The aim of this search is the share of Sc replaced by Bi that brings the formation energy of Sc2GeTe2Se2 (Pmm2) to -0.736 eV/atom within 0.040 eV/atom. All runs use PBE in Quantum ESPRESSO 7.5. I have set up calculations at 0, 25, 50, 75 and 100 % only. Settings between these values are not possible.

At 75 % I get -0.304 eV/atom. That is too high, but from one run I cannot yet say which way the setting should change. A second run at 50 % gives -0.549 eV/atom.

Drawing a straight line through the last two results, I estimate the target at roughly 31 %. I ran the closest available setting, 25 %, and got -0.752 eV/atom. Since this is within the tolerance, no further runs were needed.